**Pressure as a control parameter for the lattice parameter c of BN (P6_3/mmc)**

This section determines which pressure brings the lattice parameter c of BN (P6_3/mmc) to 6.547 Å within 0.020 Å, using rev-vdW-DF2 in VASP. Calculations are available only at 0, 1, 2 and 3 GPa.

At 1 GPa, the starting point, the value is 6.390 Å. So far the value is too low. It is known that pressure usually shortens the lattice parameters. The next run accordingly used 0 GPa and obtained 6.548 Å. The result is close enough to 6.547 Å to lie within the tolerance, so the search stops here. The runs, interpolated, suggest that exactly 6.547 Å corresponds to about 0.01 GPa.